At which strain along [100] under uniaxial stress does the mean nearest-neighbour distance of In2PN (Pmc2_1) reach 2.266 Å, within 0.001 Å? This is answered here by calculations with SevenNet-l3i5+D3(BJ) in SevenNet 0.13.0. The runs were limited to -2, -1, 0, +1 and +2 %, and any answer has to be chosen from among these settings.

We begin at 0 %, where the calculation gives 2.270 Å. Because stretching a crystal usually moves its atoms apart, a result that is too high tells us which side to search on. The next run uses -2 % and gives 2.265 Å. This is close enough to 2.266 Å to stop, after two runs in total. For reference, interpolating between the runs gives about -1.60 % as the setting for exactly 2.266 Å.